# Matching a required surface energy within a set of films with (010) faces that contain tungsten

Among 9 films with (010) faces that contain tungsten, a crystal with a surface energy of 2.8 J/m² (tolerance 0.1 J/m²) was sought. Each candidate was calculated in turn with PET-OMat-S in UPET 0.3.1.

Earlier calculations had given the following values of mean nearest-neighbour distance for the candidates.

| candidate | crystal structure | film | mean nearest-neighbour distance (Å) |
|---|---|---|---|
| Hf2W2N5(010) | C2/m | 8.5 Å | 2.07 |
| HfCo2WSi2(010) | Pmc2_1 | 14.1 Å | 2.39 |
| ZrHfWN3(010) | Imm2 | 4.5 Å | 2.16 |
| WMoSi4(010) | Pmmn | 3.9 Å | 2.52 |
| ScWO4(010) | Cmmm | 3.5 Å | 2.03 |
| HfWN2O2(010) | Pc | 10.1 Å | 1.95 |
| TaWMo(010) | Fmm2 | 9.2 Å | 2.72 |
| TaW(010) | Cmme | 6.9 Å | 2.75 |
| Ta2WMoSi8(010) | Cmm2 | 4.0 Å | 2.54 |

Among films with (010) faces that contain tungsten, earlier data showed mean nearest-neighbour distance and surface energy mostly rising together: a larger mean nearest-neighbour distance usually meant a higher surface energy. Candidates were picked accordingly.

1. HfCo2WSi2(010) was calculated first. Its surface energy came out at 2.5 J/m².
2. To bring the value up, a larger mean nearest-neighbour distance was needed. WMoSi4(010), at 2.52 Å, was calculated and returned 2.2 J/m².
3. The result for WMoSi4(010) moved away from the target, contrary to the rule of thumb, so the mean nearest-neighbour distance was not all that counted. The search continued. Since the value fell short of the target, TaW(010) was chosen for its larger mean nearest-neighbour distance of 2.75 Å. The result was 2.8 J/m².

This crystal fulfilled the target, 2.8 J/m², and the search ended after three runs.